# Searching among crystals that contain tungsten for a set value of formation energy

We look for a crystal among 10 crystals that contain tungsten whose formation energy is −0.84 eV/atom, to within 0.10 eV/atom. Each candidate is calculated in turn, using LDA in Quantum ESPRESSO.

The mean nearest-neighbour distance of each candidate is known from earlier calculations. The values are listed below.

```
candidate  structure  mean nearest-neighbour distance (Å)
NbWSeS3         P3m1                                2.437
RbW2O6         Fd-3m                                2.060
CrWMo2N4       P-3m1                                2.099
TiWN            P31m                                2.048
TiW            Fd-3m                                2.707
Ca3W2O9         R-3c                                2.005
WS2              R3m                                2.389
NbWO4           Cmmm                                1.979
W4N3          I4/mmm                                2.105
AlCoW         P3_112                                2.559
```

The choice of candidates follows a trend seen in earlier results for crystals that contain tungsten. In these, a larger mean nearest-neighbour distance usually comes with a higher formation energy.

1. The first candidate is W4N3. Its formation energy comes out as −0.29 eV/atom.
2. The target is lower than this result. A candidate with a smaller mean nearest-neighbour distance is therefore chosen. NbWO4, at 1.979 Å, gives −2.57 eV/atom.
3. From a linear estimate through the last two points, the target lies at a mean nearest-neighbour distance of about 2.075 Å. RbW2O6, at 2.060 Å, comes closest and returns −2.45 eV/atom.
4. This is too low. A crystal with a larger mean nearest-neighbour distance is next: CrWMo2N4, with 2.099 Å. It gives −0.79 eV/atom.

The tolerance is met by this crystal. The search took four runs in total.